We look for the biaxial strain in the (0001) plane that gives HfWSiC (R3m) a density of 12.124 g/cm³, within 0.010 g/cm³, using PBEsol calculations in VASP. The available runs cover -3, -2, -1 and 0 % and nothing in between.

At 0 %, the first calculation yields 11.934 g/cm³. The value so far is too low. Since stretching a crystal usually lowers its density, the next setting to try is -1 %, which gives 12.019 g/cm³. A straight line through the last two runs reaches the target at about -2.2 %. The nearest available setting is -2 %, which gives 12.118 g/cm³. The run at -2 % gives 12.118 g/cm³, close enough to 12.124 g/cm³, and the search ends after three runs.